Uniaxial strain along x and the energy above the undeformed crystal of BN (wurtzite)

At which uniaxial strain along x does BN (wurtzite) reach an energy above the undeformed crystal of 14 meV/atom, to within 1 meV/atom? This is settled by PBE calculations run in the unnamed code. Only +0.6, +1.2, +1.8, +2.4 and +3 % are available as settings for the runs.

Starting point +2.4 % yields 9 meV/atom. Current result is too low, and the energy rises as the crystal is deformed further. That points to +3 %, which comes out at 14 meV/atom. That is within tolerance, so the search stops here.